The aim is to find which of 14 crystals of space group P3m1 has a Debye temperature of 131.1 K, to within 10.0 K. The Debye temperature is calculated for one candidate at a time with SevenNet-l3i5 in SevenNet. Earlier calculations give the following values of volume per atom for the candidates.

```
candidate    volume per atom (Å³)
AgAuSn2                    23.875
CdSiN2                     12.337
Hf3Al2W3C4                 14.019
Al8AsP7                    21.140
Si3Ge2Sn                   23.701
HfMoC                      14.320
In3AsN2                    19.692
Y2Sc3AlN6                  12.101
CrMoC                      11.424
TiAl2W3C2                  13.521
YScGaN3                    12.063
Ti3Nb3Al2C4                13.230
Si5Ge6Sn                   23.204
TiAl2Mo3C2                 13.621
```

The choice is guided by earlier results for crystals of space group P3m1, in which a larger volume per atom usually accompanies a lower Debye temperature.

The search starts with Si5Ge6Sn, which gives 313.2 K.

The result lies above the target. The next choice, AgAuSn2, has a larger volume per atom of 23.875 Å³ and gives 134.1 K.

AgAuSn2 gives 134.1 K, close enough to 131.1 K. The search took two runs.